This section reports on a search among 12 crystals of four elements for one with a Young's modulus of 29.9 GPa, with a tolerance of 6.0 GPa. Each candidate is calculated in turn with SevenNet-l3i5 in SevenNet 0.13.0.

The candidates and their volumes per atom, as known from earlier calculations, are summarised below.

| candidate | structure | volume per atom (Å³) |
|---|---|---|
| Rb3KHg2O4 | Amm2 | 25.4 |
| Mg2SnPCl3 | P4/mmm | 22.8 |
| TiVSi3Ge | C2 | 13.8 |
| YTaPb2S6 | C2/m | 24.7 |
| MnCoCu3Pd3 | Pmm2 | 13.7 |
| CdCu2GeTe4 | Ama2 | 29.5 |
| CoNi2SO6 | R3 | 9.7 |
| CuAgIrRu | P4mm | 14.8 |
| ZrHfTi2Si4 | Pm | 16.4 |
| LuYTa2O8 | P2 | 12.6 |
| CaSn2PbO6 | Fm-3m | 13.7 |
| GaInSbAs | P3m1 | 29.7 |

Among crystals of four elements, earlier results indicate that a larger volume per atom mostly goes with a lower Young's modulus. The selection of candidates is guided accordingly.

The search started from LuYTa2O8, for which the calculated Young's modulus is 117.1 GPa.

The last result is too high, so a crystal with a larger volume per atom was taken next: Mg2SnPCl3, with a volume per atom of 22.8 Å³. It gave 69.3 GPa.

Because the result is too high, a candidate with a larger volume per atom followed, namely Rb3KHg2O4 with 25.4 Å³. The calculated value is 27.9 GPa.

This crystal is therefore the one sought, and the search is concluded after three runs.